Which biaxial strain in the (0001) plane gives MgZn3O4 (P3m1) the wanted density

Runs with SevenNet-0 in SevenNet 0.13.0 determine at which biaxial strain in the (0001) plane the density of MgZn3O4 (P3m1) equals 4.834 g/cm³, within 0.010 g/cm³. The search is limited to the settings -3.6, -2.4, -1.2 and 0 %.

Starting at 0 %, the calculation gives 4.776 g/cm³. Because stretching a crystal usually lowers its density, a result that is too low points to -2.4 % as the next setting. That run gives 4.905 g/cm³.

A straight line through the last two runs reaches the target at about -1.1 %. The nearest available setting is -1.2 %, which gives 4.838 g/cm³. That is within the tolerance, which ends the search after three runs.

The runs described above appear below in the order in which they were carried out.

\begin{tabular}{lr}
\hline
strain (\%) & density (g/cm³) \\
\hline
0 & 4.776 \\
-2.4 & 4.905 \\
-1.2 & 4.838 \\
\hline
\end{tabular}